# Finding the strain along [001] under uniaxial stress that gives CoNiPt2Si4 (Pm) a chosen volume per atom

Which strain along [001] under uniaxial stress gives CoNiPt2Si4 (Pm) a volume per atom of 13.562 Å³ within 0.006 Å³? Runs with PET-OMat-S in UPET answer this. Only the settings -1, 0, +1 and +2 % are available for runs.

First run at +1 % gives 13.602 Å³. The result is too high, and stretching a crystal usually gives it more volume. The search therefore continues with 0 %, giving 13.559 Å³. That matches 13.562 Å³ within tolerance, and the search stops here, after two runs. Exactly 13.562 Å³ lies at about +0.07 %, interpolated between runs.